Target ionisation energy among films that contain antimony

Among 15 films that contain antimony, we search for one with an ionisation energy of 4.848 eV, within 0.030 eV. Candidates are calculated one at a time with PBEsol in VASP 6.6.1.

Each candidate's mean nearest-neighbour distance, as obtained in earlier calculations, is given in the table.

| candidate | crystal structure | film | mean nearest-neighbour distance (Å) |
|---|---|---|---|
| Al6SbAs5(10-10) | P31m | 12.2 Å | 2.454 |
| CuSbS2(100) | Pnma | 6.0 Å | 2.347 |
| Al4SbAs3(010) | Cm | 4.1 Å | 2.433 |
| AlSb(10-10) | wurtzite | 15.1 Å | 2.648 |
| CaAlCuSb2(11-20) | P3m1 | 4.4 Å | 2.660 |
| ZnAlSbTe(11-20) | R3m | 6.5 Å | 2.617 |
| AlGa3Sb4(010) | Cm | 8.7 Å | 2.645 |
| In3SbP2(100) | I-4m2 | 8.6 Å | 2.580 |
| Al4InSb4P(100) | I-4 | 19.2 Å | 2.563 |
| Al2GaSb2As(010) | Imm2 | 12.7 Å | 2.530 |
| Al5SbAs3P(010) | Cm | 6.1 Å | 2.433 |
| In4SbAsP2(010) | Cm | 6.4 Å | 2.584 |
| In2SbP(11-20) | R3m | 6.6 Å | 2.609 |
| Al2SbAs(11-20) | P3m1 | 6.3 Å | 2.496 |
| GaSb(10-10) | wurtzite | 3.7 Å | 2.618 |

Among films that contain antimony, a larger mean nearest-neighbour distance has mostly gone with a lower ionisation energy in earlier results. The search uses this as a guide.

Al2SbAs(11-20) comes first and gives 5.111 eV. To lower the result, In4SbAsP2(010) is chosen for its larger mean nearest-neighbour distance of 2.584 Å. It gives 4.963 eV. Linear estimation from the last two results suggests a mean nearest-neighbour distance near 2.652 Å. Among the remaining crystals, AlSb(10-10) with 2.648 Å is closest and gives 4.843 eV. This lies within tolerance, so this crystal is the one sought.